### Fermi velocity as the selection criterion among crystals that contain manganese

Among 9 crystals that contain manganese, one with a Fermi velocity of 7.51 ×10⁵ m/s, within 0.20 ×10⁵ m/s, was sought. Candidates were calculated one after another with r2SCAN+rVV10 in VASP 6.6.1. All structures were taken from prior relaxations with PBEsol. The mean atomic mass of each candidate was already known and is listed below.

| candidate | structure | mean atomic mass (u) |
|---|---|---|
| MnFeCoNi | Pmm2 | 57.1 |
| Mn2AsCl | P3m1 | 55.1 |
| MnFe | CsCl type | 55.4 |
| MnPd2Sb | Heusler | 97.4 |
| MnAgPtPb | F-43m | 141.3 |
| Mn2AlCu | Pmmm | 50.1 |
| MnWAsP | P3m1 | 86.2 |
| MnNi2Sn | Heusler | 72.8 |
| Mn3Pd | Cu3Au type | 67.8 |

For crystals that contain manganese, earlier results indicated that the Fermi velocity was mostly higher when the mean atomic mass was higher. Candidates were picked on that basis.

The first calculation, for MnNi2Sn, returned 5.74 ×10⁵ m/s. Below target, so the search moved to a higher mean atomic mass: MnPd2Sb (97.4 u) gave 6.61 ×10⁵ m/s. The result lay below the target. The next candidate, MnAgPtPb, had a higher mean atomic mass (141.3 u) and gave 7.62 ×10⁵ m/s. The match was found here, after three runs.